### Target density of Ti3IrSi4 (Pm): scan in biaxial strain in the (001) plane

Calculations with VASP at the PBEsol level are used to find the biaxial strain in the (001) plane at which Ti3IrSi4 (Pm) has a density of 6.62 g/cm³ ± 0.01 g/cm³. The data set contains runs at -1.6, -0.8, 0, +0.8 and +1.6 % and at no other settings.

A first calculation at 0 % gives 6.58 g/cm³.

The current value is too low. Since stretching a crystal usually lowers its density, the next setting is -0.8 %, which gives 6.62 g/cm³. The result matches 6.62 g/cm³ within the tolerance. The search ends after two runs.